At which shear strain between [001] and [110] does the band gap of CdS (zinc blende) reach 1.34 eV, within 0.01 eV? Calculations with r2SCAN in Quantum ESPRESSO 7.5 can answer this. Runs were possible at a fixed set of settings only. These were 0, +2.25, +4.5 and +6.75 %.

We start at 0 %. The result is 1.39 eV.

With +4.5 %, the value is 1.29 eV. This setting comes next because the first run, at one end of the range, gave a value that was too high. Only one side was left to try.

A linear estimate puts the target at roughly +2.2 %. We try +2.25 %, the nearest setting, and get 1.34 eV.

That is within the tolerance, and the search ends.